We want to find, among 10 crystals that contain fluorine, one with a band gap of 5.5 eV, give or take 0.3 eV. Candidates are calculated one after another with BLYP in Quantum ESPRESSO 7.5. Before these calculations, all structures had been relaxed using PBEsol.

We already have the mean atomic mass for all the candidates. It is given in the table below.

| candidate | structure | mean atomic mass (u) |
|---|---|---|
| Ca2Mg2OF6 | Pmmn | 24 |
| CaMg7O2F12 | Pm | 21 |
| Ca3MgOF6 | Pmn2_1 | 25 |
| Mg4OF6 | P4_2/nmc | 21 |
| Na4LiF5 | R-3m | 19 |
| HfTeHF | Pmmm | 82 |
| LiIn4F5 | R-3m | 56 |
| Ca4OF6 | P4_2/nmc | 26 |
| NaBiF6 | R-3 | 43 |
| NaPF6 | R-3 | 21 |

For crystals that contain fluorine, previous results suggest that the band gap is usually smaller when the mean atomic mass is higher. This steers the search.

The search begins with Ca4OF6, giving 5.0 eV. Too low, then, so we look for a lower mean atomic mass and pick CaMg7O2F12 (21 u). The result is 5.2 eV. That matches the target of 5.5 eV, and the search stops after two runs.